Picking a crystal by its Young's modulus: a look at crystals of three elements

Which of 10 crystals of three elements has a Young's modulus of 79 GPa, within 8 GPa? To find out, we calculate the Young's modulus with SevenNet-0 in SevenNet 0.13.0, one candidate at a time.

The volume per atom of every candidate is known from previous calculations. Here they are:

| candidate | structure | volume per atom (Å³) |
|---|---|---|
| La3LuO6 | R-3 | 17.272 |
| HfTi3Mn4 | Fmmm | 14.121 |
| Nb2AsP | Imm2 | 17.167 |
| In6PN5 | Cm | 17.579 |
| HfAlC2 | R-3m | 11.106 |
| MgZn4S5 | R3m | 20.780 |
| Fe4CoNi3 | I4/mmm | 11.300 |
| In5Sb3P2 | I-4m2 | 32.302 |
| MgScB4 | Pmmm | 9.867 |
| NbVN2 | Pmm2 | 10.152 |

For crystals of three elements, earlier results show that volume per atom and Young's modulus tend to move in opposite directions: a larger volume per atom mostly means a lower Young's modulus. We use this to pick the next candidate.

First up is Nb2AsP, and its Young's modulus is 153 GPa. The value lies above the target. A crystal with a larger volume per atom should help, so In6PN5 (17.579 Å³) is next, giving 88 GPa. The result is above the target, so we turn to a crystal with a larger volume per atom, namely MgZn4S5 (20.780 Å³), which gives 74 GPa. That matches the target of 79 GPa, so this crystal is the one the search was after.